Searching crystals that contain germanium for a target effective electron mass

Among 11 crystals that contain germanium, we want one whose effective electron mass comes to 0.27 mₑ, within 0.02 mₑ. Calculations run one candidate at a time with PBE in SIESTA 5.4.2. The geometries come from an earlier relaxation with PBEsol. Earlier calculations give the band gap of each candidate, listed below.

| candidate | band gap (eV) |
|---|---|
| Si11Ge3 (Imm2) | 0.48 |
| Si7Ge (R3m) | 0.54 |
| MgGeSb2 (Pna2_1) | 0.39 |
| Hf2GeO6 (C222) | 4.36 |
| ZrHfGeSnO8 (Pmmm) | 1.20 |
| ZrSiGeN4 (Pm) | 2.07 |
| SiGeSn2O8 (Immm) | 1.26 |
| HfGeO3 (I4/m) | 1.90 |
| Ge3N4 (Fd-3m) | 2.17 |
| LaTaSiGeO8 (I-4m2) | 3.08 |
| ZrHfGe2O8 (Pmm2) | 1.02 |

In earlier results for crystals that contain germanium, the ones whose band gap is larger mostly have an effective electron mass that is larger, so the band gap is a useful guide here.

We start with LaTaSiGeO8, which gives an effective electron mass of 0.60 mₑ. Being too high, this points towards a smaller band gap. The candidate ZrHfGe2O8, with a band gap of 1.02 eV, gives 0.44 mₑ. The result is too high, so the next band gap should be smaller. MgGeSb2 has 0.39 eV. It gives 0.05 mₑ. The linear estimate from the last two results is a band gap of about 0.75 eV. We take Si7Ge, at 0.54 eV the nearest one left, and get 0.27 mₑ. That matches the target of 0.27 mₑ, and the search ends after four runs.